**Selecting among films that contain gallium by band gap**

Which of 12 films that contain gallium has a band gap of 1.452 eV, within 0.070 eV? The band gap is determined for one candidate at a time with VASP 6.6.1 using PBEsol. The table below lists the mean nearest-neighbour distance of each candidate, taken from earlier calculations.

\begin{tabular}{lrrr}
\hline
candidate & crystal structure & film & mean nearest-neighbour distance (Å) \\
\hline
LiGaO2(001) & I4\_1/amd & 8.5 Å & 1.973 \\
GaFe3(110) & Fm-3m & 6.0 Å & 2.429 \\
GaInBiSb(11-20) & R3m & 4.5 Å & 2.697 \\
TiGaCo2(110) & – & 8 Å, Ga at the surface & 2.434 \\
Ga2RhRu(110) & Heusler & 4.2 Å & 2.584 \\
Al3Ga2As3P2(100) & Imm2 & 4.0 Å & 2.349 \\
Al2GaAsP2(010) & Imm2 & 17.6 Å & 2.368 \\
Ga3AsP2(100) & I-4m2 & 5.8 Å & 2.363 \\
AlGaO3(11-20) & R3c & 9.8 Å & 1.857 \\
MgGaInO4(11-20) & R3m & 8.4 Å & 1.957 \\
AlGa4Sb5(100) & Imm2 & 4.3 Å & 2.607 \\
GaInPt(110) & half-Heusler & 8.7 Å & 2.588 \\
\hline
\end{tabular}

Earlier results for films that contain gallium point to a common trend: where the mean nearest-neighbour distance is larger, the band gap is mostly smaller. This relation guided the choice of candidates. MgGaInO4(11-20) is taken as the first candidate and yields 1.788 eV. As the result exceeds the target, the search turns to a crystal with a larger mean nearest-neighbour distance, namely LiGaO2(001) (1.973 Å), and obtains 1.448 eV. This value matches the target of 1.452 eV within the tolerance, so this crystal is the one sought.